I was looking for one among 12 crystals of space group Pmma with a transverse speed of sound of 2.668 km/s, to within 0.050 km/s. Each candidate was calculated in turn in UPET 0.3.1 using PET-OMAD-S.

The mean nearest-neighbour distance of each candidate was already known from earlier calculations:

\begin{tabular}{lr}
\hline
candidate & mean nearest-neighbour distance (Å) \\
\hline
NbPt & 2.78 \\
ZrTaN2 & 2.22 \\
PtW & 2.73 \\
VPt & 2.65 \\
TaPt & 2.78 \\
CaZrIr4 & 2.72 \\
PtMo & 2.72 \\
TaMoN2 & 2.17 \\
OsRe & 2.69 \\
IrMo & 2.70 \\
SiGe & 2.38 \\
PtRe & 2.68 \\
\hline
\end{tabular}

I relied on a trend seen in earlier results for crystals of space group Pmma: a larger mean nearest-neighbour distance mostly came with a lower transverse speed of sound.

1. My first pick was VPt, with a result of 2.844 km/s.
2. That was too high, so I took a crystal with a larger mean nearest-neighbour distance next: PtW, with a mean nearest-neighbour distance of 2.73 Å. It gave 2.653 km/s.

With this crystal inside the tolerance, the search was complete after two runs.